Among 15 crystals that contain indium, a crystal is sought whose band gap is 0.900 eV, to within 0.070 eV. For this purpose the band gap is calculated candidate by candidate with r2SCAN+rVV10 using VASP. The crystal structures had been relaxed beforehand with PBEsol.

The following table gives the mean atomic mass of the candidates, which is available before any calculation is made.

| candidate | structure | mean atomic mass (u) |
|---|---|---|
| Al5Ga2InSb2As6 | Pm | 67.64 |
| Sc2Al3In3O12 | R3 | 35.37 |
| ScInCu2O4 | P2/m | 43.86 |
| In2Au3 | C2/m | 164.11 |
| Sc2InN3 | C2/m | 41.13 |
| K2AlIn | F-43m | 55.00 |
| In5SbAs2P2 | I-4m2 | 90.77 |
| GaIn3SbAs3 | Pm | 95.09 |
| AlInB2N4 | P3m1 | 27.43 |
| ScAlIn2N4 | Pm | 44.70 |
| InAu2Sn | P4/mmm | 156.87 |
| LaInAu2 | Heusler | 161.92 |
| In2IBr | Amm2 | 109.11 |
| Al2In3N5 | Cm | 46.85 |
| YSc4Al2InN8 | Pm | 34.35 |

Among crystals that contain indium, earlier results indicate that the band gap is mostly smaller where the mean atomic mass is higher. The candidates are selected with this in mind.

The first candidate is InAu2Sn, for which a band gap of 0.000 eV is obtained. Since the value falls short of the target, a candidate with a lower mean atomic mass is chosen, namely In2IBr (109.11 u). The calculation yields 0.910 eV. The target of 0.900 eV is met within the tolerance, and the search among the crystals ends here.